The target is a density of 6.48 g/cm³ for KScHf2O6 (Amm2), with an accepted deviation of 0.02 g/cm³. The required pressure is found from a series of PBE calculations in VASP. Runs are possible at the following settings only: 0, 2.5, 5, 7.5 and 10 GPa.

The search is started at 0 GPa, where 6.37 g/cm³ is found. The next setting is 5 GPa, since the value so far is too low and pressure raises the density. The run with 5 GPa returns 6.59 g/cm³. The last two runs are joined by a straight line, which meets the target at roughly 2.5 GPa. A run at 2.5 GPa, the nearest available setting, yields 6.49 g/cm³. The search therefore ends, the target of 6.48 g/cm³ having been reached within the tolerance after three runs.